Matching a wanted substitution energy within carbon-doped crystals: a computational search

Which of 12 carbon-doped crystals has a substitution energy of 1.96 eV, within 0.10 eV? We calculate the substitution energy one candidate at a time with PBEsol in VASP 6.6.1.

The table below lists the change in volume per atom for every candidate, taken from earlier calculations.

```
candidate	crystal structure	defect	change in volume (%)
HfN	zinc blende	C-doped, cell of 32 atoms	0.31
Ta4N5	I4/m	C-doped, cell of 36 atoms	0.60
Sc2AlN3	P-3m1	C-doped, cell of 24 atoms	1.10
MoB2	R-3m	C-doped, cell of 24 atoms	-0.80
Sc3InB	Pm-3m	C-doped, cell of 35 atoms	-1.28
HfTi3N4	R-3m	C-doped, cell of 32 atoms	0.46
Si5GeN8	Cc	C-doped, cell of 28 atoms	1.33
YSc7N8	P2/m	C-doped, cell of 32 atoms	0.78
YScN2	P4/mmm	C-doped, cell of 32 atoms	0.65
TaNb2N3	Cm	C-doped, cell of 36 atoms	0.23
ZrHf2TiN4	Pmmm	C-doped, cell of 32 atoms	0.49
ZrTi4N5	I4/m	C-doped, cell of 30 atoms	0.43
```

Since earlier results for carbon-doped crystals mostly pair a larger change in volume per atom with a higher substitution energy, we choose candidates accordingly. The first candidate is C-doped Sc2AlN3, with a substitution energy of 4.16 eV. The result is above the target. Next is C-doped TaNb2N3, with a smaller change in volume per atom of 0.23 %, giving 1.91 eV. This crystal fits the search, and no further candidates need to be checked.